### Dependence of the density of AlCu3Ag3Sn (Pm) on the biaxial strain in the (001) plane

A search was made for the biaxial strain in the (001) plane at which the density of AlCu3Ag3Sn (Pm) equals 8.537 g/cm³ to within 0.005 g/cm³, using MACE-MPA-0 as implemented in MACE. Only the settings 0, +1.2, +2.4 and +3.6 % can be examined, as the runs are restricted to these values.

The value obtained at +3.6 %, the starting point, is 8.443 g/cm³. Because stretching a crystal usually lowers its density, a result that is too low points to the side of the range where +1.2 % lies, and the run at that setting gave 8.536 g/cm³. That result falls within the tolerance, which brought the search to an end.